**Crystals of space group Pmmn: selection by formation energy**

Which of 15 crystals of space group Pmmn has a formation energy of −0.66 eV/atom, within 0.09 eV/atom? The formation energy is calculated with PBE in VASP 6.6.1, one candidate at a time.

The following table lists the mean atomic mass of each candidate, which is already known.

| candidate | mean atomic mass (u) |
|---|---|
| Rb2KCoPb4 | 137 |
| V3Cr2Ga6 | 61 |
| ErFe2Co6As5 | 72 |
| TiSi2SnO8 | 29 |
| K6NiBi3Sb2 | 97 |
| NdIn6Co3 | 101 |
| Li2BrF | 28 |
| SnPbTeS | 121 |
| Ho2HfV2Ga6 | 94 |
| V3Mn2Ga6 | 62 |
| Ta2S5 | 75 |
| Zr3Mn2Ge6 | 74 |
| InHg3 | 179 |
| SrCr2Co6P5 | 50 |
| IrRu | 147 |

Earlier results for crystals of space group Pmmn show that those with a higher mean atomic mass mostly have a higher formation energy. This guides the choice of candidates.

Starting with TiSi2SnO8, the result is −2.37 eV/atom. Since the result is too low, Rb2KCoPb4 is chosen next for its higher mean atomic mass of 137 u. The result is 0.02 eV/atom. By a linear estimate from the last two results, the target corresponds to a mean atomic mass of about 106 u. The nearest remaining candidate is NdIn6Co3, at 101 u. It gives −0.14 eV/atom. This is too high, so a crystal with a lower mean atomic mass is taken next: ErFe2Co6As5, whose mean atomic mass is 72 u. It gives −0.33 eV/atom. The value lies above the target. The next candidate has a lower mean atomic mass: SrCr2Co6P5, at 50 u, which gives −0.58 eV/atom. The crystal therefore meets the requirement, and the search stops after five runs.